# The band gap of crystals that contain boron: a search for a set value

The task is to find a crystal with a band gap of 3.595 eV, within 0.100 eV. There are 8 crystals that contain boron to choose from. We calculate them one by one with HSE06@PBE in GPAW. Before these calculations, all structures had been relaxed with rVV10. We start from the mean atomic mass, which is known for all candidates:

| candidate | structure | mean atomic mass (u) |
|---|---|---|
| AlB3N4 | Amm2 | 14.43 |
| AlB3As4 | Amm2 | 44.89 |
| Al5BN6 | P-62m | 19.15 |
| AlB3N4 | P-6m2 | 14.43 |
| Al2BN3 | Amm2 | 17.80 |
| BN | P6_3/mmc | 12.41 |
| B6SbN5 | R32 | 21.39 |
| AlB3P4 | Amm2 | 22.91 |

For crystals that contain boron, earlier results link mean atomic mass and band gap. Where the mean atomic mass is higher, the band gap is mostly smaller. This helps us pick candidates.

First we calculate BN. Its band gap is 4.886 eV. This is too high. So we pick a crystal with a higher mean atomic mass: B6SbN5, with 21.39 u. It gives 1.526 eV. This lies below the target. So we move to a lower mean atomic mass. AlB3N4 (Amm2) has 14.43 u and gives 4.125 eV. Too high. We need a higher mean atomic mass, so we take Al2BN3 (17.80 u). It gives 3.643 eV. With this crystal the search is complete.